The search asks which of 9 crystals of the Cu3Au type has a Fermi velocity of 1.859 ×10⁵ m/s, within 0.400 ×10⁵ m/s. The Fermi velocity is calculated with LDA in SIESTA 5.4.2, one candidate at a time. Values of the mean nearest-neighbour distance for all candidates, taken from earlier calculations, appear in the following table.

```
candidate	mean nearest-neighbour distance (Å)
InCd3	3.091
Au3Pd	2.830
InAg3	2.906
AgW3	2.788
Ag3Pt	2.812
W3Mo	2.804
NiPd3	2.655
Mn3Ge	2.520
Ti3In	2.879
```

Earlier results for crystals of the Cu3Au type show that those with a larger mean nearest-neighbour distance mostly have a higher Fermi velocity, and this guided the choice of candidates.

A first calculation, for Au3Pd, returns 8.716 ×10⁵ m/s. That result is too high, so the next candidate is a crystal with a smaller mean nearest-neighbour distance: NiPd3, whose mean nearest-neighbour distance is 2.655 Å. It gives 2.682 ×10⁵ m/s. Since the value lies above the target, the search moves to a smaller mean nearest-neighbour distance and takes Mn3Ge (2.520 Å), which yields 1.922 ×10⁵ m/s. This crystal is the one that was looked for, and the search stopped here.